This part of the work searches over strain along [001] under uniaxial stress for TiRh (P4/mmm) until its volume per atom matches 14.789 Å³ to within 0.009 Å³, using r2SCAN calculations in GPAW. We can carry out the calculations at -3, -1.5, 0, +1.5 and +3 %, and at no other settings.

We started at +3 % and got 14.963 Å³. So far the result is too high. Since stretching a crystal usually gives it more volume, we moved to +1.5 % next, and that gave 14.896 Å³. A straight line through the last two runs reaches the target at about -0.9 %. The nearest setting we can use is -1.5 %, which gives 14.817 Å³. Following a straight line through the last two runs, the target should be near -2.6 %. At -3 %, the nearest setting available, we get 14.784 Å³. That is within the tolerance, so the search ends here after four runs.